# Phonon-limited hole mobility at 300 K of ZnCdSe2 (P-4m2) as a function of strain along [001] under uniaxial stress

Which strain along [001] under uniaxial stress gives ZnCdSe2 (P-4m2) a phonon-limited hole mobility at 300 K of 62.9 cm²/(V s), within 0.9 cm²/(V s)? Runs with PBEsol in Quantum ESPRESSO settle it. For the mobility, the bands were fitted to HSE06 in VASP, and the electron–phonon couplings come from a GGA in Quantum ESPRESSO. Calculations can be done at -3, -2, -1 and 0 % and at no other setting.

A run at 0 % yields 69.3 cm²/(V s).

Starting at the extreme setting left a value that is too high. Every remaining setting lies on one side. The next run uses -1 % and gives 63.5 cm²/(V s).

This is within the tolerance of the target, so the search ends.